**Searching crystals of space group P-62m that contain copper for a wanted mean nearest-neighbour distance**

Here we have 9 crystals of space group P-62m that contain copper, and we want the one whose mean nearest-neighbour distance is 2.553 Å, give or take 0.004 Å. The mean nearest-neighbour distance of each candidate gets calculated with r2SCAN in the unnamed plane-wave code, one after the other.

Each candidate comes with a known mean atomic mass:

```
candidate    mean atomic mass (u)
Zr3Al3Cu2Pd                 65.35
Cu2Ge                       66.57
Zr3Al3Cu2Rh                 64.96
Zr3Al3NiCu2                 60.04
Rb5CuSe3                    80.87
Zr3Al3Cu2Pt                 75.20
Cu2Si                       51.73
AlCu5                       57.45
ScCuGe                      60.38
```

Going by earlier results for crystals of space group P-62m that contain copper, those whose mean atomic mass is higher mostly have a mean nearest-neighbour distance that is larger. That steers the next pick.

We start with Zr3Al3NiCu2, whose mean nearest-neighbour distance comes out as 2.571 Å. That is too high, so a crystal with a lower mean atomic mass comes next: AlCu5, with a mean atomic mass of 57.45 u. It gives 2.554 Å. Here we have it: this crystal is the one we wanted.